The question was at which shear strain between [100] and [001] the mean nearest-neighbour distance of Na3Ag2 (P4/mmm) came to 3.064 Å, within 0.001 Å. This was answered by PET-OMAD-S calculations in UPET. Only the settings 0, +1.5, +3 and +4.5 % were available for runs.

The first run, at 0 %, gave 3.069 Å. The result of the first run, made at an end of the range of settings, was too high. That left only the settings on one side. +1.5 % was tried next and gave 3.064 Å. This result was close enough to the target of 3.064 Å, within the tolerance, and the search was finished.